## Strain along [0001] under uniaxial stress needed for a given volume per atom in Ga3InTe2Se2 (P3m1)

For Ga3InTe2Se2 (P3m1), the aim is to locate the strain along [0001] under uniaxial stress at which the volume per atom equals 29.217 Å³ within 0.050 Å³. The runs below were done with r2SCAN+D3(BJ)-ATM in the unnamed plane-wave code. Calculations for this entry are available only at -2, -1, 0, +1 and +2 %.

At -2 %, the starting point, the calculation yields 28.391 Å³. So far the result is too low. It is known that stretching a crystal usually gives it more volume, so 0 % is the natural next step, and it gives 28.829 Å³. A linear estimate from the last two results puts the target near +1.8 %, so the next run is at +2 %, the closest setting available, and gives 29.322 Å³. The target lies between the results at 0 % and +2 %, so the next run is at +1 %, between the two, and gives 29.076 Å³. No available setting reaches the target of 29.217 Å³ within the tolerance. It falls between the results of the neighbours +1 % and +2 %, of which +2 %, with 29.322 Å³, is the closer. Joining the two results with a straight line puts the target at approximately +1.6 %.